This section describes a search for the strain along [100] under uniaxial stress at which the calculated volume per atom of GaIn4As4P (I4mm) equals 22.48 Å³ within 0.01 Å³. All runs used PBE as implemented in Quantum ESPRESSO 7.5. Runs are available at -4.5, -3, -1.5 and 0 % and at no other settings.

At -1.5 %, the calculated value is 22.38 Å³. Because stretching a crystal usually gives it more volume, a result that is too low points towards 0 %. The calculation at that setting gives 22.48 Å³. This meets the target of 22.48 Å³: at 0 %, the value is 22.48 Å³. In total, two runs were required.